We look for the biaxial strain in the (110) plane that gives Sr2HfRuO6 (P4/mmm) an in-plane stress of −12.81 GPa, within 1.00 GPa, using PBE calculations in VASP. The available runs cover -3, -1.5, +1.5 and +3 % and nothing in between.

At +1.5 %, the first calculation yields 5.30 GPa. It is known that more stretching needs more tensile stress. With the current value too high, the search moves to −1.5 % and obtains −6.33 GPa. A linear estimate based on the last two runs lands at about −3.2 %, so the next run uses −3 %, the nearest available setting. It gives −12.28 GPa. The value meets the target of −12.81 GPa within the tolerance. The search is complete after three runs.